In this example we search for a value of the shear strain between [100] and [010]. At that value, the band gap of BaSrHf2O6 (Imm2) should be 4.012 eV, give or take 0.006 eV. We use MS2 in VASP 6.6.1 for every run. All structures had been relaxed in advance. That relaxation used r2SCAN, a different method. Only the following settings can be chosen for a run: 0, +1.12, +2.25 and +3.38 %.

The first run is at 0 %. It gives 4.083 eV. The first run sat at one end of the range of settings, and its result came out too high. That leaves settings on one side only. The next run, at +2.25 %, gives 4.015 eV. We have hit the target within the tolerance. The search is over.